Search over share of Sb replaced by As for Al5Ga3Sb8 (Cm). Target transverse speed of sound: 2.474 km/s within 0.020 km/s. Each run is a PET-OMat-S+D3(BJ) calculation in UPET. The available settings are 0, 12.5, 62.5 and 75 %. No others can be run.

First setting 62.5 %. The value comes out as 2.772 km/s. The value lies above the target. A second run at 12.5 % should show the direction. It gives 2.520 km/s. The last two points on a straight line give about 3 % for the target. The run goes to 0 %, the nearest option, and gives 2.469 km/s. This is within the tolerance. The search ends here.

The table below gives every run described above, in order.

| share replaced (%) | transverse speed of sound (km/s) |
|---|---|
| 62.5 | 2.772 |
| 12.5 | 2.520 |
| 0 | 2.469 |